## Searching films that contain oxygen for a target electron affinity

We search 11 films that contain oxygen for an electron affinity of 4.9 eV within 0.1 eV, calculating each candidate separately with HSEsol in VASP. A prior relaxation with PBEsol provides the crystal structures for these calculations. From earlier calculations, the band gap of every candidate is known:

```json
[
  {"candidate": "MgGeO3(0001)", "crystal structure": "R-3", "film": "4.6 Å", "band gap (eV)": 4.8},
  {"candidate": "SnO2(100)", "crystal structure": "rutile", "film": "9.5 Å", "band gap (eV)": 3.0},
  {"candidate": "Lu2O3(0001)", "crystal structure": "P-3m1", "film": "11.4 Å", "band gap (eV)": 5.3},
  {"candidate": "KBrO3(11-20)", "crystal structure": "R3m", "film": "8.9 Å", "band gap (eV)": 5.7},
  {"candidate": "ZrO2(100)", "crystal structure": "P4_2/nmc", "film": "5.4 Å", "band gap (eV)": 4.1},
  {"candidate": "TiGeO4(100)", "crystal structure": "Pmn2_1", "film": "5.8 Å", "band gap (eV)": 4.6},
  {"candidate": "TaAlSeO3(001)", "crystal structure": "–", "film": "10 Å, Se at the surface", "band gap (eV)": 1.9},
  {"candidate": "ZnO(001)", "crystal structure": "rock salt", "film": "8.5 Å", "band gap (eV)": 2.4},
  {"candidate": "MgZn2O3(110)", "crystal structure": "–", "film": "9 Å, Mg at the surface", "band gap (eV)": 2.3},
  {"candidate": "Al2CO(11-20)", "crystal structure": "P-6m2", "film": "3.5 Å", "band gap (eV)": 3.1},
  {"candidate": "Ag2O(111)", "crystal structure": "Pn-3m", "film": "8.1 Å", "band gap (eV)": 1.6}
]
```

In earlier results, films that contain oxygen whose band gap is larger mostly show an electron affinity that is smaller. The choice of candidates relies on this.

The first candidate is SnO2(100), with an electron affinity of 6.3 eV.

Since the value is too high, we move to a larger band gap and calculate ZrO2(100) (4.1 eV), which yields 1.7 eV.

The last two results, joined by a straight line, point to a band gap of about 3.3 eV. Of the candidates left, Al2CO(11-20) lies closest with 3.1 eV. It gives 3.0 eV.

After three runs, the search stops with no crystal found. The results and the search rule place the band gap of the wanted crystal between 3.0 eV and 3.1 eV. No untried candidate lies in this interval. The nearest value comes from SnO2(100), with 6.3 eV.